### A chosen Young's modulus for LiF (rock salt), reached by varying the share of Li replaced by K

The target for LiF (rock salt) is a Young's modulus of 58.89 GPa, within 3.00 GPa. The setting to find is the share of Li replaced by K, and PBEsol calculations in Quantum ESPRESSO are used for it. Only a fixed set of settings can be run here: 0, 25, 50, 75 and 100 %.

The first run, at 0 %, gives 126.77 GPa.

Too high on the first run, at the edge of the range. Only one direction is left to search. With 25 %, the result is 74.13 GPa.

The last step helped but fell short, so we go on to 75 %, which gives 51.90 GPa.

A linear estimate from the last two points puts the target near 59 %. We run the closest available setting, 50 %, and get 59.63 GPa.

With 59.63 GPa at 50 %, the target is met after four runs.